In this example, the question is at which pressure the lattice parameter b of Hf3TiO8 (Pmmm) reaches 4.9523 Å, within 0.0010 Å. To answer it, we run calculations with PBEsol in Quantum ESPRESSO. For this question, the allowed settings are 0, 1.5, 3 and 4.5 GPa. A run at any other setting is not possible.

As a first run, we take 0 GPa. This gives 4.9794 Å. So far the value is too high. Since pressure usually shortens the lattice parameters, the next setting should lie on the side this points to, so we try 1.5 GPa. It gives 4.9702 Å. Using a straight line through the two latest results, the estimate is about 4.4 GPa. The closest setting we can use is 4.5 GPa, and it yields 4.9526 Å. That is within the tolerance of the target, so the search is finished.